Which of 12 crystals that contain cadmium has a refractive index of 1.818, within 0.030? Candidates are calculated one at a time with PBE in the unnamed plane-wave code. The minimum direct gap of each candidate is known from earlier calculations. The values are listed below.

| candidate | structure | minimum direct gap (eV) |
|---|---|---|
| MgCdSe2 | P3m1 | 1.30 |
| CdZnS2 | P-4m2 | 1.37 |
| K2CdSiSe4 | I-4 | 2.00 |
| MgZn2Cd2S5 | R3m | 1.52 |
| CdF2 | Pnma | 2.87 |
| CdF2 | fluorite | 3.47 |
| KCdCO3F | P-6m2 | 1.78 |
| MgCdSeS | P3m1 | 1.38 |
| Zn3CdSeS3 | Cm | 1.45 |
| CdSnF6 | R-3 | 3.91 |
| Ga2CdS4 | I-4 | 2.09 |
| Li2CdGeSe4 | I-42m | 1.32 |

Among crystals that contain cadmium, a larger minimum direct gap mostly goes with a lower refractive index. This is known from earlier results. We use it to choose the next candidate.

For CdF2 (fluorite), the first candidate, the refractive index is 1.691. This result is too low, so the next candidate should have a smaller minimum direct gap. It is CdF2 (Pnma), with a minimum direct gap of 2.87 eV, and gives 1.745. The last two results, joined by a straight line, point to a minimum direct gap of about 2.06 eV. Ga2CdS4 is nearest among those left (2.09 eV) and gives 2.420. The search ended without a match after three runs. Based on the results so far and the search rule, the sought crystal should have a minimum direct gap between 2.09 eV and 2.87 eV. None of the untried candidates falls in this range. The closest result was that of CdF2 (Pnma), with 1.745.